For CaB6 (Pm-3m), the mean nearest-neighbour distance is to be brought to 1.851 Å, within 0.001 Å, by varying the strain along [001] under uniaxial stress. Calculations with AM05 in Quantum ESPRESSO supply the values. Results can be obtained at -2.25, -1.5, -0.75 and 0 %, but not at intermediate settings.

Run one is made at −2.25 % and gives 1.840 Å. The value so far is too low. Since stretching a crystal usually moves its atoms apart, the next setting is −1.5 %. It gives 1.846 Å.

A straight line through the last two runs reaches the target at about −0.88 %. The nearest available setting is −0.75 %, which gives 1.851 Å. This meets the tolerance. The search is complete.